For SiC (wurtzite), we look for the pressure giving a volume per atom of 10.261 Å³, accepting results within 0.030 Å³. The calculations use PBE in Quantum ESPRESSO. The workflow supports runs at the following settings only: 0, 5, 10 and 15 GPa.

We start at 10 GPa, which gives 10.048 Å³. At this point the result is too low. It is known that pressure lowers the volume per atom, so the search moves to 0 GPa, obtaining 10.490 Å³. Drawing a straight line through the two most recent points suggests about 5.2 GPa. The closest setting that can be used is 5 GPa, yielding 10.257 Å³. The result is close enough to 10.261 Å³, and the search stops here after three runs.